Mo (bcc): volume per atom as controlled by isotropic strain

Target: a volume per atom of 14.89 Å³ ± 0.09 Å³ for Mo (bcc). The setting varied is isotropic strain, and each run is a PBE calculation in the unnamed plane-wave code. The available settings are limited to -3, -2.5, -2, -1.5, -1, -0.5, 0, +0.5, +1, +1.5, +2, +2.5 and +3 %.

The search begins at 0 %, which yields 15.79 Å³. It is known that a stretched lattice has more volume per atom. As the value at this point was too high, −1.5 % was chosen next and returned 15.09 Å³. On a straight-line estimate the target falls at about −1.93 %, so the next run is at the nearest setting, −2 %. It gives 14.87 Å³. The value is accepted, being within the tolerance, and the search ends.